Calculations with PBEsol in VASP 6.6.1 are used to find the pressure at which the change in volume per atom of ZrO (P-62m) is -2.2 %, within 0.3 %. The set of settings at which runs are possible is limited to 5, 10, 15 and 20 GPa.

At 10 GPa, the first calculation yields -4.2 %.

This is below the target. To establish which way the value changes, a second run is made at 5 GPa, with the result -2.2 %.

At 5 GPa, the value of -2.2 % falls within the tolerance, which concludes the search after two runs.